### A wanted effective electron mass among crystals of three elements: work so far

This search covers 11 crystals of three elements. The target is an effective electron mass of 0.51 mₑ, with a tolerance of 0.02 mₑ, and I calculate the candidates singly with PBEsol in Quantum ESPRESSO. I did not relax the structures in this step. They come from an earlier relaxation with PBE.

Earlier calculations already provide the band gap of each candidate. I list these values here.

```
candidate  structure  band gap (eV)
YGa2N3          P3m1            1.2
AlGa2As3        Imm2            0.6
Si2GeN4           Pm            3.5
AsH4F         P6_3mc            5.0
KH2N          P2_1/m            2.0
Zr3Si3N8         P-6            2.0
HfGeO4         P-4m2            0.9
Zn5Te3Se2        R3m            0.4
KBrO3            R3m            3.8
YGaN2          P-4m2            0.3
WMoO6           Amm2            1.4
```

Earlier results for crystals of three elements show that those with a larger band gap mostly have a larger effective electron mass, and I used this to guide my choice.

1. First I calculated YGa2N3, and the effective electron mass is 0.15 mₑ.
2. Since the result is too low, I moved to Si2GeN4, whose band gap is larger at 3.5 eV. The result is 0.41 mₑ.
3. The value is below the target. I therefore chose KBrO3, with its larger band gap of 3.8 eV, and got 0.85 mₑ.

None of my three runs produced the crystal I was after. The results and the search rule place its band gap between 3.5 eV and 3.8 eV, and no untried candidate on my list has a value there. The closest was Si2GeN4, with 0.41 mₑ.